The question is which of 9 crystals of space group Immm has a Debye temperature of 432.50 K, within 20.00 K. I calculated the Debye temperature for one candidate at a time, with PBEsol in the unnamed code.

The volume per atom of every candidate is already known from earlier calculations. I have listed them below.

| candidate | volume per atom (Å³) |
|---|---|
| WSi3O8 | 8.7 |
| IrW3O8 | 11.0 |
| Y2Se3 | 28.3 |
| Rh2Ru | 13.4 |
| Sr2MnO3 | 14.2 |
| Mg4ZnO5 | 9.4 |
| NbMo3 | 15.8 |
| Ti2VC3 | 9.5 |
| La5As4P | 28.1 |

I went by a trend seen in earlier results for crystals of space group Immm. Those with a larger volume per atom mostly have a lower Debye temperature.

1. The first candidate is Rh2Ru. Its Debye temperature comes out as 550.05 K.
2. That is too high. So the next candidate has a larger volume per atom: Sr2MnO3, at 14.2 Å³. It gives 474.71 K.
3. The value is too high. Next came NbMo3, with a larger volume per atom of 15.8 Å³. That gives 442.89 K.

That matches the target of 432.50 K. The search ends with this crystal, after three runs.